Picking a crystal by shear modulus from among crystals that contain indium

Let's find a crystal among 13 crystals that contain indium whose shear modulus is 12 GPa, within 3 GPa. We run UPET 0.3.1 with PET-OMAD-S on one candidate at a time. The table below lists the mean nearest-neighbour distance for each candidate, taken from earlier calculations.

| candidate | mean nearest-neighbour distance (Å) |
|---|---|
| InB4P5 (Cm) | 2.020 |
| Al4GaIn5As6P4 (Pm) | 2.453 |
| AlIn5Sb4P2 (P3m1) | 2.648 |
| LaIn2N3 (P-3m1) | 2.388 |
| ZrHfIn (Ima2) | 2.863 |
| Cs2InAuI6 (P4/mmm) | 3.127 |
| Ga3InB2P6 (P3m1) | 2.177 |
| GaIn4Sb3AsP (Cm) | 2.591 |
| ScAl2GaIn2N6 (Cm) | 1.961 |
| YAlIn2N4 (P2/m) | 2.206 |
| HfInAu2 (Heusler) | 2.897 |
| In2AuSn2 (I4/mmm) | 3.105 |
| Al2GaInSb4 (P-42m) | 2.681 |

For crystals that contain indium, earlier results suggest that a larger mean nearest-neighbour distance mostly goes with a lower shear modulus. That tells us which candidate to try.

First up is ScAl2GaIn2N6, with a shear modulus of 72 GPa. Too high. Al2GaInSb4, whose mean nearest-neighbour distance is 2.681 Å, is larger in mean nearest-neighbour distance and gives 26 GPa. A straight line through the last two results puts the target at a mean nearest-neighbour distance of about 2.900 Å. Of the crystals left, HfInAu2 comes closest with 2.897 Å, and it gives 26 GPa. The result exceeds the target. The next choice, In2AuSn2, has a larger mean nearest-neighbour distance of 3.105 Å and gives 10 GPa. That settles it: this is the crystal we were looking for, found after four runs.